The question is which of 16 crystals that contain tantalum reaches a density of 7.9 g/cm³ within 0.3 g/cm³. Calculations with PBE in VASP address one candidate at a time.

Candidates, with mean atomic mass as already known:

| candidate | mean atomic mass (u) |
|---|---|
| Ta2ZnSn (Pmmm) | 136.50 |
| TaSiC2 (P-4m2) | 58.26 |
| Na3Ta2AgSb2O12 (R3) | 48.71 |
| HfTaWC3 (C2/c) | 96.55 |
| Ta2Nb4C3 (P-3m1) | 85.51 |
| Ta3Nb2VN6 (P31m) | 71.97 |
| Ta2CN (P4/nmm) | 96.98 |
| HfTi2Ta3N6 (Pmm2) | 75.09 |
| TaNbN2 (Amm2) | 75.47 |
| TaW (P4/mmm) | 182.39 |
| HfTaSiGe (Pmm2) | 115.04 |
| Hf6TaC7 (R-3m) | 95.43 |
| TaV3O8 (Cmmm) | 38.48 |
| TaCrN2 (P-3m1) | 65.24 |
| TaSi8SnC10 (Pm) | 32.22 |
| Ta2PtWSi4 (Pm) | 106.64 |

The choice relies on earlier results for crystals that contain tantalum: where the mean atomic mass is higher, the density is mostly higher.

1. HfTaWC3 is calculated first: 14.2 g/cm³.
2. A candidate with a lower mean atomic mass should bring the value down. The next one is TaSi8SnC10, whose mean atomic mass is 32.22 u, and it gives 4.7 g/cm³.
3. A straight line through the last two results puts the target at a mean atomic mass of about 53.89 u. Nearest among those left: TaSiC2 (58.26 u), giving 7.7 g/cm³.

This crystal is the one sought. Search complete.